At which strain along [0001] under uniaxial stress does the density of B2SbAs (R3m) equal 5.628 g/cm³, within 0.010 g/cm³? PET-OMat-S+D3(BJ) calculations in UPET are used to answer this. Runs are available at -3, -1.5, 0, +1.5 and +3 % and at no intermediate or further settings.

A first run at +1.5 % results in 5.692 g/cm³. The result so far is too high. Since stretching a crystal usually lowers its density, the next run used +3 %, which gave 5.626 g/cm³. This is sufficiently close to the target of 5.628 g/cm³, so the search ends after two runs. By interpolation between the runs, the value 5.628 g/cm³ corresponds to about +2.95 %.